**Which of the sheets that contain zirconium has the minimum direct gap I want?**

Here the task is to find, among 13 sheets that contain zirconium, a crystal whose minimum direct gap is 1.033 eV, with a tolerance of 0.060 eV. Each candidate is calculated separately with PBE+D3(BJ), running VASP. The table below lists the mean nearest-neighbour distance of every candidate, taken from earlier calculations.

| candidate | form | mean nearest-neighbour distance (Å) |
|---|---|---|
| ZrBrN | turned 180°, Br over Br | 2.39 |
| ZrHfTeO3 | 2 layers | 2.18 |
| ZrSnN2Cl2 | 2 layers | 2.32 |
| Zr2TiSe3S3 | single layer | 2.51 |
| Zr2Se3S | 2 layers | 2.62 |
| ZrHf2TiBr4N4 | single layer | 2.27 |
| ZrHfI2N2 | 3 layers | 2.45 |
| ZrS2 | 5 layers | 2.56 |
| ZrHfS4 | 2 layers | 2.54 |
| ZrHf2SeS5 | single layer | 2.55 |
| ZrSe3 | single layer | 2.56 |
| Zr2HfSnS8 | 2 layers | 2.54 |
| ZrHfN2Cl2 | single layer | 2.33 |

Earlier results tell me that, for sheets that contain zirconium, the minimum direct gap mostly goes down when the mean nearest-neighbour distance goes up. This guides which candidate I try next.

For ZrSnN2Cl2, the first candidate, I find 1.589 eV. That is too high, so I turn to a crystal with a larger mean nearest-neighbour distance: ZrHfI2N2, at 2.45 Å. It gives 1.826 eV. This goes against the rule of thumb: ZrHfI2N2 takes me further from the target. So the mean nearest-neighbour distance is not the whole story, and I keep going. Since the value lies above the target, I choose a crystal with a larger mean nearest-neighbour distance. This is Zr2Se3S (2.62 Å), which gives 0.394 eV. The value falls short, so I look for a smaller mean nearest-neighbour distance and pick ZrHfS4, at 2.54 Å. Its result is 1.034 eV. This is near enough to 1.033 eV, and I take this crystal as the one sought.